This search looks among 10 crystals of space group Imm2 that contain arsenic for a longitudinal speed of sound of 3.953 km/s, within 0.100 km/s, calculating one candidate at a time with PET-OMAD-S in UPET.

Each candidate's volume per atom, known from earlier calculations, is given in the following table.

| candidate | volume per atom (Å³) |
|---|---|
| Al2In3As5 | 25.94 |
| B3SbAsP | 14.16 |
| Ga2InAs2P | 23.51 |
| AlGa2As2P | 21.88 |
| In3AsP2 | 26.30 |
| Al2BAsP2 | 17.93 |
| Ga3As2P | 21.79 |
| AlGa4As5 | 22.76 |
| GaIn4As5 | 27.10 |
| TaNbSbAs | 18.92 |

Among crystals of space group Imm2 that contain arsenic, a larger volume per atom has mostly gone with a lower longitudinal speed of sound in earlier results. The search uses this as a guide.

The search begins with In3AsP2, which gives 4.448 km/s. GaIn4As5 follows, as its volume per atom of 27.10 Å³ is larger and the last result was too high. The result is 4.015 km/s. Here the result falls within the tolerance, identifying this crystal as the one looked for.